### A target bulk modulus among crystals of space group Pmm2 that contain lead

Among 11 crystals of space group Pmm2 that contain lead, one with a bulk modulus of 53.7 GPa, within 3.0 GPa, is wanted. Calculations with PBEsol in the unnamed code treat one candidate at a time.

The table below lists the formation energy of each candidate, as known from earlier calculations.

```
candidate   formation energy (eV/atom)
ZrTi2Pb3O9                      −2.423
Si5Pb3                           0.356
HfTi2Pb3O9                      −2.437
HgPb3Te3S                       −0.293
Ti2SnPb3O9                      −2.066
Ge7Pb                            0.101
SrZrTiPbO6                      −2.868
MgTi2PbO6                       −2.595
SrTi2PbO6                       −2.818
La2Al3Pb                        −0.450
CaZrTiPbO6                      −2.837
```

Among crystals of space group Pmm2 that contain lead, a higher formation energy has in earlier results mostly gone together with a lower bulk modulus. The search draws on this tendency.

We begin with MgTi2PbO6, which gives 64.7 GPa. The next candidate, Ti2SnPb3O9, has a higher formation energy of −2.066 eV/atom, since the last result was too high. It gives 110.2 GPa. The result for Ti2SnPb3O9 moved away from the target, against the rule of thumb. The formation energy is evidently not all that counts. The search continues. Since the value is too high, the next candidate should have a higher formation energy. For Si5Pb3 (0.356 eV/atom), the result is 53.4 GPa. This value is close enough to the target of 53.7 GPa. The search among the crystals ends here.